One at a time, 10 crystals that contain lead are calculated with revTPSS in VASP 6.6.1 until one has a minimum direct gap of 2.708 eV, within 0.100 eV. The structures used here were relaxed in advance at the r2SCAN level.

Each candidate's mean atomic mass is known beforehand. The values are as follows.

```
candidate	structure	mean atomic mass (u)
ZrHfPb2O6	P4/mmm	78.0
Ti2SnPb3O9	Cm	65.3
SnPb2Te2Se	Imm2	144.5
BaSn2PbO6	P4/mmm	67.8
Si2GePbO8	P3m1	38.7
PbF2	Pnma	81.7
PbSO3	P2_1/m	57.5
Mg3SnPb2Se6	C2/m	90.0
CdPbTeSe	R3m	131.5
Zn4Cd2SnPbTe8	Pm	114.6
```

Among crystals that contain lead, a higher mean atomic mass has mostly gone with a smaller minimum direct gap in earlier results. The search uses this as a guide, within crystals that contain lead.

1. First candidate: BaSn2PbO6. It gives 2.116 eV.
2. Too low. The next candidate should have a lower mean atomic mass, so PbSO3 (57.5 u) is tried. It gives 3.422 eV.
3. A straight line through the two latest results meets the target at a mean atomic mass of about 63.1 u. Ti2SnPb3O9 (65.3 u) is the nearest still untried, and it gives 2.683 eV.

This crystal is the one sought. The search is complete after three runs.